## Dependence of the mean nearest-neighbour distance of SrHf2PbO6 (Amm2) on strain along [010] under uniaxial stress

The question addressed here is at which strain along [010] under uniaxial stress the mean nearest-neighbour distance of SrHf2PbO6 (Amm2) reaches 2.151 Å, within 0.001 Å. It is answered by PBEsol calculations in Quantum ESPRESSO 7.5. Within the present scheme, calculations are possible exclusively at -2.4, -1.6, -0.8 and 0 %.

At -1.6 %, the first calculation yields 2.145 Å. The current value is too low. It is known that stretching a crystal usually moves its atoms apart. The search therefore moves to 0 %, which yields 2.152 Å. With this result inside the tolerance, the search ends.